We look for the strain along [001] under uniaxial stress that brings the volume per atom of RbNaH2O2 (Pm) to 15.564 Å³ (tolerance 0.020 Å³), calculating with PBEsol in VASP. Settings available for runs: -3, -2, -1 and 0 %. Intermediate values are not covered.

The search begins at −2 %, with a result of 15.435 Å³. The current result is too low, and stretching a crystal usually gives it more volume. The search therefore moves to 0 % and obtains 15.691 Å³.

A straight line through the two latest runs hits the target near −1.0 %, so the next run is at −1 %. It gives 15.564 Å³. The result lies within the tolerance, and the search ends after three runs.